## Finding the pressure that gives BAs (zinc blende) the wanted mean nearest-neighbour distance

Which pressure gives BAs (zinc blende) a mean nearest-neighbour distance of 2.0481 Å, within 0.0030 Å? Calculations with PBE in VASP will tell us. Here the choice is fixed in advance: a run is possible at 0, 4, 8, 12 and 16 GPa and at no other setting.

We start at 0 GPa and get 2.0856 Å.

We are too high at this point. The physics helps here: pressure usually brings the atoms closer together. So we move to 4 GPa, and that gives 2.0659 Å.

If the change were linear, the target would be at about 7.6 GPa. Nearest to that is 8 GPa, and the run there gives 2.0483 Å.

So we are within the tolerance of the target and can stop here.